Target: transverse strain of CaMoS2Cl (I-4m2) equal to -0.458 % ± 0.090 %, varying the strain along [100] under uniaxial stress. Method: PET-OMAD-S, run in UPET 0.3.1. Runs can be performed at -3, -1.5, +1.5 and +3 %, and at no other setting.

Starting at +3 %, the result is -0.853 %. The current result is too low, and a crystal that is stretched in one direction usually shrinks across it. The search therefore moves to +1.5 %. Result: -0.401 %. The deviation from -0.458 % is within the tolerance. The search is complete after two runs.